At what share of Ti replaced by Zr does the band gap of BaTiO3 (cubic perovskite) come to 2.892 eV, give or take 0.100 eV? This search answers the question with PBEsol calculations run in VASP. Runs are available at 0, 25, 50, 75 and 100 % and at no other settings.

Starting at 75 %, we get a result of 2.567 eV.

The value lies below the target. One point does not show the direction of change, so we try 25 % next and get 1.953 eV.

Since the last step took us away from the target, the next setting is 100 %, on the other side. It gives 3.108 eV.

No setting reaches the target of 2.892 eV. It lies between the results for the neighbouring settings 75 % and 100 %, but neither is within the tolerance. The closest is 100 %, with 3.108 eV. A straight line between the two results would reach the target at about 90 %.